Calculations with r2SCAN in the unnamed code are used to determine the biaxial strain in the (001) plane at which the volume per atom of CuAg2Sn (Pm) equals 17.262 Å³, within 0.020 Å³. Calculations are available only at the following settings: -1.2, 0, +1.2 and +2.4 %.

Starting at 0 %, the calculation returns 17.325 Å³.

It is known that stretching a crystal usually gives it more volume. As the value was too high, the search moved to -1.2 %, and the result was 17.251 Å³.

The result agrees with the target of 17.262 Å³ within the tolerance, so no further runs were made.

An interpolation between runs places exactly 17.262 Å³ at about -1.02 %.